Finding the biaxial strain in the (001) plane at which Si (diamond) reaches a given mean nearest-neighbour distance

The task is to find the biaxial strain in the (001) plane that brings the mean nearest-neighbour distance of Si (diamond) to 2.354 Å, within 0.001 Å. Each run is a calculation with rVV10 in Quantum ESPRESSO. The choice of setting is limited. A run can be made at -2.4, -1.6, -0.8 and 0 % only.

A first calculation at 0 % yields 2.378 Å. So far the result is too high. It is known that stretching a crystal usually moves its atoms apart. The search therefore moves to -1.6 %. The value there is 2.362 Å. On a linear estimate, the target lies at about -2.40 %. The nearest setting we can use is -2.4 %. There the value is 2.354 Å. This is within the tolerance. No further run is needed.

The following table summarises the runs. The order is that in which they were carried out.

| strain (%) | mean nearest-neighbour distance (Å) |
|---|---|
| 0 | 2.378 |
| -1.6 | 2.362 |
| -2.4 | 2.354 |